A chosen band gap for AlBN2 (P3m1), reached by varying the biaxial strain in the (0001) plane

At which biaxial strain in the (0001) plane does the band gap of AlBN2 (P3m1) reach 4.941 eV, within 0.030 eV? Calculations with HSE06 in VASP 6.6.1 should answer this. The crystal structures were relaxed beforehand with PBE. The choice is limited to -3.6, -2.4, -1.2 and 0 %. Settings in between can't be run.

A first run at 0 % comes out at 5.514 eV. Too high on the first run, at the edge of the range. Only one direction is left to search. With -1.2 %, the result is 5.347 eV. A straight line through the last two runs reaches the target at about -4.1 %. The nearest available setting is -3.6 %, which gives 4.947 eV. Close enough to the target of 4.941 eV. The search ends after three runs.

Here are the runs from this text, listed in order.

```
strain (%),band gap (eV)
0,5.514
-1.2,5.347
-3.6,4.947
```